Which of 12 crystals of space group Cm has a maximum zone-centre phonon frequency without LO shift of 187 cm⁻¹, within 30 cm⁻¹? We calculate the maximum zone-centre phonon frequency without LO shift one candidate at a time with PET-OMAD-S in UPET.

The volume per atom of each candidate is known from earlier calculations, as listed below.

```
candidate	volume per atom (Å³)
Zn2CdSe2S	23.0
Ga6Sb5As	27.5
HfSiGeN4	10.6
GeSn3Pb3	35.5
TaNbSi2Ge2	15.2
Ga7As3P4	21.2
YSc2AlN4	11.3
SiGe3Sn2	25.8
Sn4Te2SeS5	25.5
Zn3Cd5Te8	31.8
SiGe3Sn2N8	10.7
In3B3As2P4	18.7
```

Among crystals of space group Cm, a larger volume per atom has mostly gone with a lower maximum zone-centre phonon frequency without LO shift in earlier results, and this guides the search. The calculation begins with SiGe3Sn2N8 and yields 862 cm⁻¹. Since the value lies above the target, we turn to Zn3Cd5Te8, whose volume per atom is larger at 31.8 Å³. It gives 183 cm⁻¹. This is the crystal sought, found after two runs.